Search among 13 films with (100) faces that contain carbon for a surface energy of 1.49 J/m² within 0.10 J/m², calculating one candidate at a time with r2SCAN in the unnamed plane-wave code. From earlier calculations, the candidates have the following mean nearest-neighbour distances.

| candidate | crystal structure | film | mean nearest-neighbour distance (Å) |
|---|---|---|---|
| CO2(100) | P4_12_12 | 10.2 Å | 1.315 |
| SiC(100) | C2/m | 14.9 Å | 1.732 |
| Ti3MoSi2C6(100) | C2 | 14.5 Å | 1.910 |
| HfTaNbC3(100) | Imm2 | 9.5 Å | 2.160 |
| Si2GeSnC2(100) | Imm2 | 9.3 Å | 2.009 |
| SrB2C2(100) | I4/mcm | 10.8 Å | 1.742 |
| LaBC(100) | I4mm | 9.9 Å | 1.804 |
| HfSi4C5(100) | I-4 | 7.1 Å | 1.853 |
| Ta2Mo2CN(100) | I-4m2 | 6.5 Å | 2.092 |
| Sc3RuC4(100) | Immm | 6.6 Å | 1.839 |
| Nb2V2CN3(100) | Imm2 | 5.7 Å | 2.003 |
| Ta2Nb4C3(100) | C2/m | 8.1 Å | 2.144 |
| ZrCoBC(100) | P4/nmm | 8.4 Å | 1.823 |

Earlier results for films with (100) faces that contain carbon show that those with a larger mean nearest-neighbour distance mostly have a higher surface energy. This guides the choice.

First candidate: Sc3RuC4(100), surface energy 2.23 J/m². The result is too high, so SiC(100) follows, its mean nearest-neighbour distance smaller at 1.732 Å. Result 1.41 J/m². This crystal meets the target of 1.49 J/m² within tolerance. Search ends.